The search seeks, among 13 crystals of two elements, one with a density of 2.47 g/cm³ to within 0.30 g/cm³, calculating each candidate in turn with PBE in VASP.

The mean atomic mass of each candidate is already known:

```
candidate   structure  mean atomic mass (u)
Ba3Sc      Cu3Au type                114.24
Mg2Ir            R-3m                 80.28
NiSi             Pnma                 43.39
Al2O3            Pnnm                 20.39
BeTl             Pmma                106.70
GeSb2            Pnnm                105.38
Na4Au           Im-3m                 57.79
NaH              Pmmn                 12.00
ZrAl          WC type                 59.10
Si3Ge      Cu3Au type                 39.22
HgH         NiAs type                100.80
MgH2             Cmmm                  8.77
Na2H             P4mm                 15.66
```

Candidates are selected according to a trend among crystals of two elements: earlier results show that a higher mean atomic mass mostly goes with a higher density.

Calculation begins with HgH, whose density is 11.34 g/cm³. To lower the result, MgH2, with a lower mean atomic mass of 8.77 u, is calculated next: 0.78 g/cm³. From the last two results, a linear estimate gives a mean atomic mass of about 23.50 u. The closest candidate left is Al2O3 (20.39 u), which gives 2.47 g/cm³. This crystal meets the criterion, and the search concludes after three runs.